The question is which of 13 crystals that contain oxygen has a bulk modulus of 57.30 GPa, within 4.00 GPa. To answer it, the bulk modulus is calculated with PBE+U in SIESTA, one candidate after the other.

For each candidate, the volume per atom is already available from earlier calculations.

```json
[
  {"candidate": "SrTiO3 (cubic perovskite)", "volume per atom (Å³)": 12.5},
  {"candidate": "NiO (R-3m)", "volume per atom (Å³)": 9.5},
  {"candidate": "MnCO3 (R-3c)", "volume per atom (Å³)": 10.7},
  {"candidate": "CuPb2BrO2 (R-3m)", "volume per atom (Å³)": 23.2},
  {"candidate": "Cu2O (Pn-3m)", "volume per atom (Å³)": 13.6},
  {"candidate": "PbTiO3 (cubic perovskite)", "volume per atom (Å³)": 12.7},
  {"candidate": "Ag2O (Pn-3m)", "volume per atom (Å³)": 18.9},
  {"candidate": "CdCO3 (R-3c)", "volume per atom (Å³)": 11.9},
  {"candidate": "MgTiO3 (cubic perovskite)", "volume per atom (Å³)": 11.5},
  {"candidate": "Sr2HfTiO6 (Fm-3m)", "volume per atom (Å³)": 13.3},
  {"candidate": "BaSrZrTiO6 (F-43m)", "volume per atom (Å³)": 13.8},
  {"candidate": "SrHfO3 (cubic perovskite)", "volume per atom (Å³)": 14.2},
  {"candidate": "SrCaHf2O6 (Imm2)", "volume per atom (Å³)": 13.6}
]
```

The choice here is guided by earlier results for crystals that contain oxygen: a larger volume per atom mostly comes with a lower bulk modulus.

The first candidate is Ag2O, and its bulk modulus comes out as 74.11 GPa. Since the value is too high, we turn to CuPb2BrO2, with a larger volume per atom of 23.2 Å³. The result is 57.85 GPa. That matches the target of 57.30 GPa, so this is the crystal that was sought.